Which of these 13 crystals that contain titanium has a formation energy of −0.52 eV/atom, to within 0.10 eV/atom? We find out by calculating candidates one after another with r2SCAN in VASP. We already have the mean nearest-neighbour distance of every candidate from earlier calculations. The table sums it up.

| candidate | mean nearest-neighbour distance (Å) |
|---|---|
| HfTiSi3Ge (Cm) | 2.54 |
| TiVCN (P4mm) | 2.07 |
| HfTiS4 (I-4m2) | 2.44 |
| Zr2HfTi3N6 (Cm) | 2.17 |
| CaTiO3 (Cmcm) | 2.04 |
| TiSiO4 (I4_1md) | 1.79 |
| Ti3MoSi4 (Pmm2) | 2.61 |
| TiGe (zinc blende) | 2.52 |
| TiNbW2Si4 (Pmm2) | 2.59 |
| TiCu (WC type) | 2.70 |
| TiTaNb2Re4 (P2/m) | 2.71 |
| TiNb7 (P2/m) | 2.80 |
| TiV3Rh12 (Im-3m) | 2.66 |

Within crystals that contain titanium, the formation energy is mostly higher when the mean nearest-neighbour distance is larger, based on earlier results. We lean on that here.

Starting with TiVCN, we get a formation energy of −1.20 eV/atom. Too low. Next is Zr2HfTi3N6, whose mean nearest-neighbour distance is larger at 2.17 Å, and it gives −1.94 eV/atom. That went the wrong way. Zr2HfTi3N6 does not follow the rule of thumb, which tells us mean nearest-neighbour distance is not all that counts. On with the search. Since the value is too low, we try HfTiSi3Ge, which has a larger mean nearest-neighbour distance of 2.54 Å. Result: −0.50 eV/atom. Done. HfTiSi3Ge gives −0.50 eV/atom, close enough to −0.52 eV/atom, and it took three runs.